Among 14 crystals that contain hafnium, the workflow searches for one with a volume per atom of 16.70 Å³ within 0.30 Å³. The volume per atom is obtained from TPSS calculations in VASP, one candidate at a time.

The candidates are listed below together with their mean atomic mass, which does not need to be calculated.

```
candidate            mean atomic mass (u)
Sr2HfTiO6 (P4/mmm)                     50
HfTiSn2O6 (Fm-3m)                      56
HfV2 (cubic Laves)                     93
Cs2HfCl6 (Fm-3m)                       73
BaSrHfTiO6 (Pmm2)                      55
Hf2SeN2 (P-3m1)                        93
ZrHfCo4 (F-43m)                        84
Hf2CN4 (P-3m1)                         61
HfAlC2 (P4/mmm)                        57
Zr3HfO8 (I-42m)                        48
HfWO5 (Pmn2_1)                         63
Y4HfTi2SnO14 (C2/m)                    44
HfAl3 (I4/mmm)                         65
HfTaGe2 (P4/mmm)                      126
```

In earlier results for crystals that contain hafnium, the volume per atom mostly rises with the mean atomic mass, so that a higher mean atomic mass goes with a larger volume per atom. The candidates are chosen accordingly.

For the first candidate, Cs2HfCl6, the calculation gives 35.50 Å³.

The result is above the target. The search therefore moves to a crystal with a lower mean atomic mass, Y4HfTi2SnO14 (44 u), which gives 12.43 Å³.

The last result falls short of the target, so Hf2CN4 is calculated next, with a higher mean atomic mass of 61 u. It gives 12.35 Å³.

The result for Hf2CN4 moved away from the target, against the rule of thumb, so the mean atomic mass is not all that decides the outcome. The search continues. Because the value is too low, the search turns to HfAl3, which has a higher mean atomic mass (65 u). The calculation gives 16.89 Å³.

With this result inside the tolerance, the crystal is identified, and the workflow stops after four runs.